This section shows how to search a set of 8 crystals that contain germanium for an effective hole mass of 0.105 mₑ, within 0.020 mₑ. The effective hole mass of each candidate is calculated in turn with rVV10 in Quantum ESPRESSO.

The table below lists the minimum direct gap of each candidate, as known from earlier calculations.

| candidate | structure | minimum direct gap (eV) |
|---|---|---|
| Sc2Ge2Se2S3 | P3m1 | 0.99 |
| GeBi2Sb2S7 | P3m1 | 0.49 |
| Ge2SeS | P2_1/m | 1.17 |
| SiGeP2 | P3m1 | 1.24 |
| GeSnBi4Te8 | C2/m | 0.40 |
| GeSn3O4 | P4mm | 1.60 |
| GeSb2Te2Se2 | R3m | 0.40 |
| Ge2SeS | Pmn2_1 | 1.13 |

Earlier results for crystals that contain germanium show that those with a larger minimum direct gap mostly have a larger effective hole mass. We use this trend to guide our choice. We begin with Sc2Ge2Se2S3. Its effective hole mass comes out as 0.705 mₑ. Since the value is too high, the next candidate should have a smaller minimum direct gap. We take GeSnBi4Te8 (0.40 eV) and find 0.100 mₑ. The result for GeSnBi4Te8, 0.100 mₑ, is close enough to the target of 0.105 mₑ. In total, two runs were needed.